# Finding the biaxial strain in the (001) plane that gives TiAl (P4/mmm) a chosen Fermi velocity

Here the biaxial strain in the (001) plane serves as the setting to be tuned. The goal is a Fermi velocity of 3.74 ×10⁵ m/s for TiAl (P4/mmm), within 0.01 ×10⁵ m/s, as calculated with PBE in VASP 6.6.1. The search is restricted to -1.5, 0, +1.5 and +3 %, since runs are possible at these settings alone.

Starting at 0 %, the calculation returns 3.68 ×10⁵ m/s. Since the value is too low and one run gives no direction, the next run is at +3 %. It yields 3.56 ×10⁵ m/s. A straight line through the last two runs reaches the target at about -1.5 %. The nearest available setting is -1.5 %, which gives 3.74 ×10⁵ m/s. The target was 3.74 ×10⁵ m/s, and this result lies within the tolerance. The search therefore ends.

For reference, the following table gathers the runs in their original order.

<table>
<tr><th>strain (%)</th><th>mean Fermi velocity (×10⁵ m/s)</th></tr>
<tr><td>0</td><td>3.68</td></tr>
<tr><td>3</td><td>3.56</td></tr>
<tr><td>-1.5</td><td>3.74</td></tr>
</table>